Screening of films that contain boron for a target electron affinity

Calculations with HSE06@PBE in GPAW 26.7.0 are used to find, among 16 films that contain boron, one with an electron affinity of 2.08 eV within 0.10 eV. Each calculation treats a single candidate. The geometries on which these values rest were obtained by relaxation with PBEsol. The band gap of each candidate is known from earlier calculations and is listed in the following table.

| candidate | crystal structure | film | band gap (eV) |
|---|---|---|---|
| Al5B2N7(110) | – | 11 Å, B at the surface | 2.6 |
| GaBN2(11-20) | R3m | 7.2 Å | 3.1 |
| BP(110) | – | 10 Å, P at the surface | 1.3 |
| TaBO4(100) | I4_1/amd | 9.3 Å | 4.9 |
| AlBAsN(11-20) | R3m | 6.5 Å | 2.0 |
| GaBSO2(010) | Ima2 | 13.5 Å | 2.2 |
| Ga4BN5(10-10) | – | 14 Å, B at the surface | 3.2 |
| AlB2N3(11-20) | P3m1 | 8.2 Å | 3.6 |
| AlB3N4(11-20) | P3m1 | 6.7 Å | 3.5 |
| Al2BSbAs2(100) | Imm2 | 7.8 Å | 1.4 |
| B2PN(11-20) | R3m | 7.2 Å | 1.0 |
| LiBeBO3(010) | P-1 | 4.0 Å | 6.0 |
| B4PN3(010) | Cm | 5.4 Å | 3.8 |
| Al2In2BAs5(010) | Cm | 4.0 Å | 2.2 |
| BAs(110) | zinc blende | 11.8 Å | 0.9 |
| BN(11-20) | wurtzite | 5.1 Å | 5.4 |

For films that contain boron, previous calculations indicate that the electron affinity is mostly smaller where the band gap is larger. The candidates are selected on this basis.

The first calculation, for BP(110), yields an electron affinity of 4.73 eV.

This is too high, so a crystal with a larger band gap is taken next: BN(11-20), with a band gap of 5.4 eV. It gives 2.04 eV.

With this result the search among the crystals is complete, after two runs.